Calculations with GPAW 26.7.0 at the PBE0@PBE level are employed to determine the biaxial strain in the (0001) plane at which the band gap of Sn3SeS5 (P3m1) equals 2.018 eV within 0.010 eV. The structures had been optimised beforehand with PBE+D3(BJ), a different method from that of the present calculations. Because runs can be performed only at -2.25, -1.5, -0.75 and 0 %, the discussion that follows is confined to these settings.

At 0 %, the initial calculation yields 2.157 eV. A value that is too high at the very end of the range leaves only the settings on one side to be tried, and the search accordingly moved to −0.75 %, where the result was 2.091 eV.

A straight line through the last two runs reaches the target at about −1.58 %, and the nearest available setting, −1.5 %, gives 2.022 eV. Since this meets the target of 2.018 eV within the tolerance, the search ended here, having required three runs in all.